# Looking among crystals that contain sulfur for a given volume per atom

I go through 12 crystals that contain sulfur one by one, calculating the volume per atom with LDA in CP2K, until one is within 0.400 Å³ of 18.818 Å³.

The candidates with their known mean atomic mass:

```
candidate	structure	mean atomic mass (u)
GeSnSb4Te5S3	Pm	101
Zn3Te2S	I4/mmm	81
Mo4Se5S3	Cm	73
Ni2TeS	R3m	69
CdHg2Te2S	P3m1	133
Bi2SO2	I4/mmm	96
In4CdAs4S	R3m	90
MgS2	P6_3/mmc	29
CuSbS2	P3m1	62
GaIn3Se3S	P3m1	85
CdHgS2	P6_3mc	94
TiSiS4	P-4m2	34
```

My choice follows earlier results for crystals that contain sulfur, in which a higher mean atomic mass mostly came with a larger volume per atom. Run 1 is Zn3Te2S, giving 20.649 Å³. Too high. I switch to a lower mean atomic mass, choosing Ni2TeS at 69 u: 16.227 Å³. Taking the last two results as a straight line, the target lies at a mean atomic mass near 76 u, so I calculate Mo4Se5S3 (73 u) next: 18.691 Å³. This is the crystal I was looking for, and the search ends after three runs.